**Searching among crystals that contain selenium for a given mean nearest-neighbour distance**

Which of 10 crystals that contain selenium has a mean nearest-neighbour distance of 2.6403 Å, to within 0.0200 Å? The mean nearest-neighbour distance is calculated with optB88-vdW in SIESTA 5.4.2, one candidate at a time. We start from the following table, which gives the known mean atomic mass of each candidate.

| candidate | mean atomic mass (u) |
|---|---|
| TaSe2 (CdI2 type) | 112.96 |
| NbMoTeSe3 (P3m1) | 92.23 |
| Be4SeS3 (P-43m) | 26.40 |
| Cd4Se3S (Pmm2) | 89.83 |
| GeSn3Se4 (Pm) | 93.08 |
| Hg2TeSe (R3m) | 151.94 |
| Nb2W2Te7Se (Pm) | 127.14 |
| Ga2TeSe (Cm) | 86.50 |
| Ga2SeSO (P-6m2) | 53.30 |
| ZnCdSe2 (R3m) | 83.93 |

Earlier results for crystals that contain selenium show that those with a higher mean atomic mass mostly have a larger mean nearest-neighbour distance. We use this to guide the choice.

1. The search opens with Be4SeS3, which gives 2.1262 Å.
2. The result is below the target. The next candidate should have a higher mean atomic mass, and TaSe2, at 112.96 u, gives 2.6281 Å.

The answer is TaSe2, which gives 2.6281 Å. This took two runs.